## Which of the crystals of space group P2/m that contain carbon has the wanted lattice parameter b

We are looking for a crystal among 9 crystals of space group P2/m that contain carbon whose lattice parameter b is 3.2869 Å, give or take 0.0200 Å. Each candidate is calculated separately with PET-OMat-S in UPET 0.3.1.

For every candidate, the mean atomic mass is known beforehand and listed here.

```
candidate  mean atomic mass (u)
AgAuB4C4                   39.6
CrMoSe2C2                  55.0
CrMoC2S2                   39.3
Hf2VC3                     74.0
NbVC                       52.0
GaAgB4C4                   26.9
SrNb2C2                    59.5
Ge3C                       57.5
ZrNbC                      65.4
```

The choice is guided by what earlier results show for crystals of space group P2/m that contain carbon: where the mean atomic mass is higher, the lattice parameter b is mostly larger as well.

The search begins with CrMoSe2C2. Its lattice parameter b is 3.0669 Å.

We are below the target. The next crystal, ZrNbC, has a higher mean atomic mass (65.4 u) and gives 3.2734 Å.

This crystal meets the target of 3.2869 Å within the tolerance, so we stop after two runs.